For BaCuTe2 (P4/nmm), find the biaxial strain in the (001) plane that gives a volume per atom of 31.288 Å³, within 0.030 Å³. Method r2SCAN, program VASP. Only -0.5, 0, +0.5 and +1 % are available as settings.

First run at 0 %: 31.090 Å³. Stretching a crystal usually gives it more volume. With the value too low, this points to +0.5 %, which gives 31.295 Å³. +0.5 % meets the target: 31.295 Å³, against 31.288 Å³, after two runs.